## Finding a crystal with a wanted shear modulus among crystals of three elements

Using PET-MAD-S 1.6 in UPET, we will calculate the shear modulus of 12 crystals of three elements one by one until we find one at 128.6 GPa, allowing a deviation of 4.0 GPa.

From earlier calculations we already know the mean nearest-neighbour distance of each candidate. The table lists them.

```
candidate,structure,mean nearest-neighbour distance (Å)
MgHg4S5,I-4,2.511
CuSbS2,P3m1,2.392
ZrAlAg,Imma,2.811
Nb4C3N,Pm-3m,2.243
GeSn5C4,R3m,2.225
GeBiTe2,P2/m,3.124
W2MoN3,P-62c,2.179
TiNbN2,P-3m1,2.152
CuInS2,P-4m2,2.357
GaBP2,R3m,2.089
Hf3W4Si5,Cm,2.526
Al5SbP4,Imm2,2.403
```

Here a trend helps: among crystals of three elements, a larger mean nearest-neighbour distance mostly goes with a lower shear modulus, according to earlier results. This guides which candidate to try next. The first candidate is Nb4C3N, and its shear modulus comes out as 115.0 GPa. This is too low, so a crystal with a smaller mean nearest-neighbour distance is taken next: W2MoN3, with 2.179 Å. It gives 128.6 GPa. That value is close enough to the target of 128.6 GPa, and this crystal is the one the search was after. It took two runs.